A crystal with the wanted volume per atom among crystals of space group P1

Goal: among 14 crystals of space group P1, find one with a volume per atom of 14 Å³ (tolerance 1 Å³). Each candidate is calculated separately in VASP at the PBEsol level.

For each candidate the table gives the mean atomic mass, which is known beforehand.

| candidate | mean atomic mass (u) |
|---|---|
| MgH2 | 8.77 |
| Si7Ge9 | 53.14 |
| KScS2 | 37.04 |
| LiH | 3.97 |
| NaI | 74.95 |
| Zr5Au7Sn4 | 144.36 |
| SiGe3 | 61.49 |
| Mg7ZnS8 | 30.75 |
| NaScTe2 | 80.79 |
| Sc5Al11N16 | 23.30 |
| VN2 | 26.32 |
| PbHNO4 | 40.89 |
| InGeCl5 | 52.10 |
| Al3Cu2 | 41.61 |

Guide for the choice: in earlier results for crystals of space group P1, mean atomic mass and volume per atom mostly rise together. First candidate: LiH, with a volume per atom of 9 Å³. The result is below target. Next comes VN2, whose mean atomic mass is higher at 26.32 u, and it gives 7 Å³. VN2 does not fit the trend and moves the value away from the target. The mean atomic mass cannot be the whole story. To bring the value up, Si7Ge9 is chosen (mean atomic mass 53.14 u, higher). Result: 21 Å³. Linear estimate: target at a mean atomic mass near 39.73 u. Of the remaining candidates, PbHNO4 at 40.89 u comes closest. Result: 14 Å³. Match found. The search ends with this crystal.